The biaxial strain in the (001) plane is sought at which Zr3HfO8 (Amm2) has a mean nearest-neighbour distance of 2.0662 Å, with a tolerance of 0.0020 Å. Calculations with MACE-MPA-0+D3(BJ) in MACE 0.3.16 decide the question. Calculations are available only at the following settings: -1.5, -0.75, 0, +0.75 and +1.5 %.

Run 1: at 0 %, result 2.0778 Å. The setting -1.5 % is chosen next, since the value so far is too high and stretching a crystal usually moves its atoms apart. The calculation at -1.5 % gives 2.0627 Å. The runs at -1.5 % and 0 % bracket the target, so -0.75 %, lying between them, is calculated next and gives 2.0704 Å. The search ends without a setting within the tolerance. The neighbouring settings -1.5 % and -0.75 % give results on either side of 2.0662 Å. The nearest result is that of -1.5 %, 2.0627 Å. A straight line between the two results gives the target at approximately -1.16 %.